## Screening crystals of three elements by effective hole mass

We look for a crystal among 8 crystals of three elements whose effective hole mass is 0.625 mₑ, within 0.030 mₑ. The effective hole mass is calculated with PBE, using GPAW, for one candidate after the other. Before these calculations, the structures had been relaxed with another method, PBEsol. We start from the minimum direct gap of each candidate, which earlier calculations have already provided:

| candidate | minimum direct gap (eV) |
|---|---|
| Cd4Te3Se (P3m1) | 0.427 |
| HfPbO3 (P4mm) | 2.641 |
| Zn3CdO4 (Pm) | 0.356 |
| Li5AgCl6 (P-3m1) | 3.507 |
| NbBiO4 (Cmmm) | 1.340 |
| Ag2SeBr6 (Fm-3m) | 0.939 |
| Si4SnC5 (P3m1) | 2.207 |
| FeTeS (Pmn2_1) | 0.507 |

For crystals of three elements, a larger minimum direct gap has mostly gone together with a larger effective hole mass in earlier results, and this helps us decide which candidate to try. For Li5AgCl6, the first candidate, the calculated effective hole mass is 3.410 mₑ. Since the result is above the target, we look for a smaller minimum direct gap. Cd4Te3Se, at 0.427 eV, gives 0.161 mₑ. The linear estimate from the last two results is a minimum direct gap of about 0.867 eV. The closest remaining candidate is Ag2SeBr6, with 0.939 eV, and it yields 0.920 mₑ. From a linear estimate, a minimum direct gap of about 0.740 eV should hit the target. Of the remaining crystals, FeTeS is closest at 0.507 eV, and its result is 0.637 mₑ. That is close enough to 0.625 mₑ, and the search among the crystals is complete.